We look for the biaxial strain in the (100) plane that brings the volume per atom of HfTiPb2O6 (P4mm) to 13.620 Å³, within 0.030 Å³, calculating each setting with PBE in VASP. The settings available for the runs are -1.5, -0.75, 0, +0.75 and +1.5 %, and no others.

Run one is at 0 %. It gives 13.895 Å³. Our value is too high, and stretching a crystal usually gives it more volume. The search therefore moves to -0.75 %, where we get 13.749 Å³. The linear estimate from the last two runs puts the target near -1.41 %. We run at -1.5 %, the closest setting available, and get 13.608 Å³. This meets the target of 13.620 Å³ within the tolerance. The search is complete.

The runs described above are summarized below in the order they were performed.

| strain (%) | volume per atom (Å³) |
|---|---|
| 0 | 13.895 |
| -0.75 | 13.749 |
| -1.5 | 13.608 |